Question: at which pressure does the band gap of Na2Bi2SO3 (Imm2) reach 1.482 eV, within 0.004 eV? We answer this with PBE calculations in SIESTA 5.4.2. Runs can be done at 0, 1, 2 and 4 GPa and nowhere else. Any answer has to come from one of these settings.

The search begins at 0 GPa, with a result of 1.569 eV. Run one sat at the edge of the available settings. The value it gave was too high. So the search can only move one way from here. Next up is 2 GPa, which gives 1.554 eV.

Not far enough yet. Continuing in the same direction, we try 4 GPa. This gives 1.483 eV. That is close enough to 1.482 eV. We stop after three runs.